Selecting from crystals of space group Pm by transverse speed of sound

This search asks which of 14 crystals of space group Pm reaches a transverse speed of sound of 1.846 km/s, within 0.100 km/s. The transverse speed of sound is computed for a single candidate at each step, with SevenNet-0 in SevenNet. The table below gives the known mean atomic mass of each candidate.

| candidate | mean atomic mass (u) |
|---|---|
| Al5B3N8 | 17.5 |
| ZrHf2TiSi4 | 76.1 |
| CuAg2Sn | 99.5 |
| Fe3NiB4 | 33.7 |
| ZrTa2NiSi4 | 78.0 |
| CoNiPt2Si4 | 77.5 |
| CuPb3Te2Se2 | 137.3 |
| Co3IrSi3Ge | 65.7 |
| GeSn2N4 | 52.3 |
| HfSi5N8 | 30.8 |
| NiPtRu2Si4 | 71.0 |
| AlInBiAs | 106.4 |
| Ti2TaPd3SiGe2 | 85.5 |
| Si3Ge8Sn6C3 | 70.7 |

We let earlier results for crystals of space group Pm guide the choice. In those, the ones with a higher mean atomic mass mostly have a lower transverse speed of sound.

We start with ZrTa2NiSi4, whose transverse speed of sound comes out as 2.374 km/s. Since the result is above the target, we pick a crystal with a higher mean atomic mass, namely Ti2TaPd3SiGe2 (85.5 u). It gives 1.810 km/s. This is close enough, so the search ends with this crystal after two runs.